The question was which of 12 films with (0001) faces reaches a surface energy of 1.20 J/m² within 0.10 J/m², and we answered it by calculating one candidate at a time with PET-OMAD-S in UPET 0.3.1. The table below lists the mean nearest-neighbour distance of each candidate, as known from earlier calculations.

| candidate | crystal structure | film | mean nearest-neighbour distance (Å) |
|---|---|---|---|
| Ag(0001) | P6_3/mmc | 16.3 Å | 2.8565 |
| CaMg2Sb2(0001) | P-3m1 | 22.4 Å | 2.8900 |
| AlP(0001) | R-3m | 19.7 Å | 2.3349 |
| Mn(0001) | hcp | 8.0 Å | 2.3498 |
| HfCu2P2(0001) | P-3m1 | 6.1 Å | 2.2873 |
| Ga2O3(0001) | R-3c | 6.7 Å | 1.8671 |
| Ge(0001) | P6_3/mmc | 5.0 Å | 2.8168 |
| In3Ni2(0001) | P-3m1 | 21.5 Å | 2.6117 |
| GaMoSi(0001) | P3_212 | 6.6 Å | 2.5396 |
| B(0001) | R-3m | 12.5 Å | 1.7139 |
| NbSi2(0001) | P6_422 | 13.1 Å | 2.5511 |
| LiAg2(0001) | P-3m1 | 6.8 Å | 2.6903 |

The choice is guided by earlier results for films with (0001) faces, in which a larger mean nearest-neighbour distance mostly came with a lower surface energy. A first calculation for GaMoSi(0001) yields a surface energy of 2.17 J/m². Since the result is too high, we chose CaMg2Sb2(0001), whose mean nearest-neighbour distance is larger at 2.8900 Å, and obtained 0.57 J/m². Joining the last two results by a straight line suggests a mean nearest-neighbour distance of roughly 2.7520 Å. The closest remaining candidate is LiAg2(0001), at 2.6903 Å, which yields 0.73 J/m². This is too low, so we turned to a crystal with a smaller mean nearest-neighbour distance: NbSi2(0001), whose mean nearest-neighbour distance is 2.5511 Å, gives 2.13 J/m². The last two results, taken on a straight line, call for a mean nearest-neighbour distance near 2.6436 Å, and the best match remaining, In3Ni2(0001) with 2.6117 Å, gives 1.19 J/m². The target, 1.20 J/m², is thus matched within the tolerance, and the search ends with this crystal after five runs.